Screening crystals that contain rubidium for a target mean nearest-neighbour distance

The candidates are 14 crystals that contain rubidium. The goal is a mean nearest-neighbour distance of 2.648 Å, within 0.070 Å. Each candidate is calculated separately with MACE-MPA-0 in MACE 0.3.16.

The mean atomic mass of every candidate is already known and is listed below.

```
candidate            mean atomic mass (u)
RbI (CsCl type)                       106
Rb2PdCl4 (P4/mmm)                      60
RbF (rock salt)                        52
RbLi2I3 (Immm)                         80
RbKAl2Ge2O8 (P3)                       32
RbKNb2O6 (P4mm)                        41
Rb2WCl6 (Fm-3m)                        63
RbYMg4As4 (P2/m)                       57
CsRbI2 (R-3m)                         118
Rb2S (antifluorite)                    68
Rb2Ti2Cu2PN3 (Fmm2)                    47
RbInS2 (I4/mcm)                        66
RbTiCuPN (Pmm2)                        48
Rb4CuPBr3 (P-6m2)                      75
```

Earlier results cover crystals that contain rubidium. They show that a higher mean atomic mass mostly comes with a larger mean nearest-neighbour distance. The workflow uses this to pick candidates. The search starts with RbTiCuPN. The result is 2.293 Å. The result lies below the target. The search moves to a higher mean atomic mass. The next candidate is Rb2WCl6, with 63 u. It yields 2.679 Å. This crystal meets the tolerance. The search among candidates is complete.